**Adjusting the strain along [11-20] under uniaxial stress to reach a target band gap in WMoS4 (R3m)**

At which strain along [11-20] under uniaxial stress does the band gap of WMoS4 (R3m) reach 0.764 eV, within 0.009 eV? To answer this I ran calculations with vdW-DF-C09 in SIESTA. The crystal structures had been relaxed beforehand with PBE+D3(BJ). As it stands, we can compute results at 0, +1, +2 and +3 % and at no other settings.

The calculation at 0 %, the first of the series, gave 0.787 eV. With the extreme setting of the first run giving too high a result, every remaining candidate lay on a single side of it. Of these, +2 % was tried next, and the calculation returned 0.687 eV. With the target between the values at 0 % and +2 %, I chose +1 % in between. It gave 0.763 eV. With this result the target is met within the tolerance, after three runs.